**Selecting from crystals of space group P-6m2 that contain hafnium by bulk modulus**

The search covers 15 crystals of space group P-6m2 that contain hafnium and looks for a bulk modulus of 82.1 GPa, allowing 10.0 GPa. Candidates are calculated singly with MACE-MPA-0, using MACE. For each candidate, the formation energy is known from previous calculations. The values are as follows.

\begin{tabular}{lr}
\hline
candidate & formation energy (eV/atom) \\
\hline
HfTaNi6 & -0.44 \\
HfTiN2 & -1.73 \\
Lu3YZr4Hf8 & 0.06 \\
LuZrHf2 & 0.06 \\
HfNb3C2N2 & -0.91 \\
ZrHf7N8 & -1.77 \\
ZrHfW2N4 & -0.77 \\
HfNb3N4 & -1.28 \\
ZrHf5N6 & -1.77 \\
HfTaGaCo3 & -0.35 \\
Zr2HfTaN4 & -1.58 \\
HfNbNi6 & -0.40 \\
HfNb5N6 & -1.22 \\
Zr2HfNbN4 & -1.59 \\
HfVNi6 & -0.34 \\
\hline
\end{tabular}

The choice is guided by earlier results for crystals of space group P-6m2 that contain hafnium, where the bulk modulus is mostly lower when the formation energy is higher.

The search starts with HfNb3N4, and the calculation gives 338.9 GPa. With the last result too high, LuZrHf2 is chosen next for its higher formation energy of 0.06 eV/atom. Its calculation gives 78.9 GPa. The result matches the target of 82.1 GPa within the tolerance, so the search stops with this crystal.